This entry records a search for the strain along [111] under uniaxial stress that brings the band gap of TiNiGe (half-Heusler) to 0.697 eV, with a tolerance of 0.004 eV. Each run uses r2SCAN in the unnamed code. Runs can be carried out at 0, +0.8, +1.6 and +2.4 %, and nowhere in between.

Starting at 0 %, the result is 0.751 eV.

With the first result too high at an end of the range, only one side of the settings was left to try. Setting +0.8 % came next and yielded 0.723 eV.

The last two runs, joined by a straight line, reach the target at approximately +1.54 %. The next run is therefore at +1.6 %, which gives 0.696 eV.

This meets the target within the tolerance, so the search is complete after three runs.